The question was which of 9 crystals that contain zirconium has a band gap of 3.68 eV, within 0.10 eV. I calculated the band gap one candidate at a time with vdW-DF in SIESTA. All structures had been relaxed beforehand with r2SCAN. Each candidate's mean atomic mass was known in advance:

```
candidate            mean atomic mass (u)
ZrO2 (P2_1/c)                        41.1
ZrHfO4 (R-3m)                        55.6
ZrHfNbN3 (I4mm)                      67.4
Zr4Hf3N7 (C2/m)                      71.3
ZrSe (WC type)                       85.1
Zr2Hf2TaNbN6 (Amm2)                  74.8
Zr3HfO8 (P1)                         48.3
Ba3Zr2HfO9 (P4/mmm)                  61.1
ZrPbN2 (P4/nmm)                      81.6
```

To choose, I relied on what earlier results show for crystals that contain zirconium: where the mean atomic mass is higher, the band gap is mostly smaller.

First up was Zr4Hf3N7, with a result of 0.00 eV. Too low, so I picked ZrO2, whose mean atomic mass of 41.1 u is lower. Its result was 3.67 eV. That puts it within the tolerance, so I stopped the search with this crystal.